Setting the mean nearest-neighbour distance of TiNbAlC (P-3m1) by strain along [1-100] under uniaxial stress

We looked for the strain along [1-100] under uniaxial stress that brings the mean nearest-neighbour distance of TiNbAlC (P-3m1) to 2.3274 Å (tolerance 0.0005 Å), calculating with PBE in VASP 6.6.1. Only -1.2, 0, +1.2 and +2.4 % can be used as settings for the runs.

Starting at +2.4 %, we obtain 2.3379 Å. At this stage the value is too high. Given that stretching a crystal usually moves its atoms apart, the next setting is +1.2 %, at 2.3375 Å. Since the last step did not go far enough, we went on to 0 %. It gives 2.3371 Å. Right direction, not far enough: the run at -1.2 % yields 2.3273 Å. That falls within the tolerance, which ends the search after four runs.